The aim was to find the biaxial strain in the (001) plane at which the mean nearest-neighbour distance of SiGeN2O (Cm) reached 1.728 Å, within 0.001 Å. This was answered with PET-OMat-S calculations in UPET. Only the settings -1.5, 0, +1.5 and +3 % were available for the runs.

The run at 0 % came first and gave 1.720 Å.
The result up to this point was too low, and stretching a crystal usually moves its atoms apart. The search therefore went on with +1.5 %, which gave 1.728 Å.
The value lay within the tolerance, which ended the search.